The biaxial strain in the (0001) plane at which Ni3Se2 (R32) has a maximum zone-centre phonon frequency without LO shift of 213.9 cm⁻¹ (tolerance 0.9 cm⁻¹) is determined from a series of CHGNet 0.3.0 calculations with the chgnet package. Calculations are available only at -1.5, -1, -0.5 and 0 %.

The search begins at 0 % with a result of 196.8 cm⁻¹. The value from the first run, taken at the outermost setting, was too low. This left one side of the range open, and -1 % was tried next, with the result 203.9 cm⁻¹. Right direction, insufficient step. Continuing to -1.5 % gives 213.8 cm⁻¹. This is within the tolerance of the target, and the search ends.